We have 10 crystals of space group C2. We look for one with a band gap of 2.38 eV, within 0.10 eV. Each candidate is calculated separately with LDA, using Quantum ESPRESSO. Structure relaxation was done earlier, with PBEsol.

The table lists the known mean atomic mass of each candidate.

```
candidate	mean atomic mass (u)
Te11Se	123.55
Ge2SnO6	40.00
In4N3F3	55.83
Ti4Si7Ge	38.39
Li4YVO6	21.97
Li4YTaO6	32.80
Li4YNbO6	25.46
ScInSi2O7	29.81
Zr2HfSi2PbO12	45.35
InAu4Sn	170.23
```

Among crystals of space group C2, a higher mean atomic mass mostly goes with a smaller band gap. This is known from earlier results, and it guides our choice.

Start with Li4YTaO6. Its band gap is 3.94 eV. This is too high. So we pick a crystal with a higher mean atomic mass: In4N3F3, with 55.83 u. It gives 0.00 eV. The last two results define a straight line. On it, the target falls at a mean atomic mass of about 41.92 u. Ge2SnO6 comes closest, with 40.00 u, and gives 2.51 eV. We are too high. A crystal with a higher mean atomic mass should help. Zr2HfSi2PbO12 has 45.35 u and gives 2.34 eV. The calculation for Zr2HfSi2PbO12 gives 2.34 eV, within the tolerance. The answer is Zr2HfSi2PbO12, found after four runs.